Objective: find the strain along [100] under uniaxial stress at which the volume per atom of Li3PO4 (Pmn2_1) reaches 9.178 Å³, within 0.006 Å³. Method: LDA calculations in SIESTA. Runs are available only at the following settings: -3, -2, -1 and 0 %.

At 0 %, the first result is 9.216 Å³.
Status: too high. Because stretching a crystal usually gives it more volume, the search moves to -2 %, which yields 9.141 Å³.
A straight line through the last two runs reaches the target at about -1.0 %. The nearest available setting is -1 %, which gives 9.179 Å³.
The result meets the target of 9.178 Å³ within tolerance. The search ends after three runs.